# Tuning GaPb2SbO6 (P4/mmm) to a target density by way of the strain along [110] under uniaxial stress

The question is at which strain along [110] under uniaxial stress the density of GaPb2SbO6 (P4/mmm) comes to 9.239 g/cm³, within 0.005 g/cm³. It is settled by PBEsol calculations run in VASP 6.6.1. The settings open to us are limited to 0, +0.75, +1.5 and +2.25 %.

Starting at 0 %: 9.303 g/cm³. Stretching a crystal usually lowers its density. With the current value too high, that points to +1.5 %, which gives 9.238 g/cm³. The search ends with this run, as the result lies within the tolerance.